Selection among crystals that contain magnesium by band gap

A crystal is sought among 12 crystals that contain magnesium whose band gap lies within 0.1 eV of 0.9 eV. The candidates are calculated in turn with MS2, run in GPAW. Values of mean nearest-neighbour distance, known from earlier calculations, are as follows for each candidate.

```
candidate     structure  mean nearest-neighbour distance (Å)
MgCuSn     half-Heusler                               2.6631
MgPd          CsCl type                               2.7306
MgH2             rutile                               1.9231
LiMgSn     half-Heusler                               2.7546
LiMgAs     half-Heusler                               2.6664
MgAg          CsCl type                               2.8517
MgGeAsP      I2_12_12_1                               2.4173
Mg3Te2Se           P3m1                               2.6822
MgGeAs2           I-42d                               2.4816
MgRh          CsCl type                               2.6809
MgZnSe2            P3m1                               2.4806
MgCu2Ge         Heusler                               2.6255
```

For crystals that contain magnesium, earlier results suggest that a larger mean nearest-neighbour distance usually comes with a smaller band gap, so the choice follows that trend.

1. We start with MgPd, which gives 0.0 eV.
2. A candidate with a smaller mean nearest-neighbour distance should bring the value up. The next one is MgCu2Ge, whose mean nearest-neighbour distance is 2.6255 Å, and it gives 0.0 eV.
3. The result is below the target. The next candidate should have a smaller mean nearest-neighbour distance, and MgZnSe2 (mean nearest-neighbour distance 2.4806 Å) gives 2.1 eV.
4. From a linear estimate, the target corresponds to a mean nearest-neighbour distance of roughly 2.5634 Å. We therefore calculate MgGeAs2, whose mean nearest-neighbour distance of 2.4816 Å is nearest to this, and obtain 1.3 eV.

Taken together, the results so far and the rule that guided the search place the wanted crystal at a mean nearest-neighbour distance between 2.4816 Å and 2.6255 Å. None of the untried candidates falls in that range, so the search ends without a match. The closest result was that of MgGeAs2, at 1.3 eV.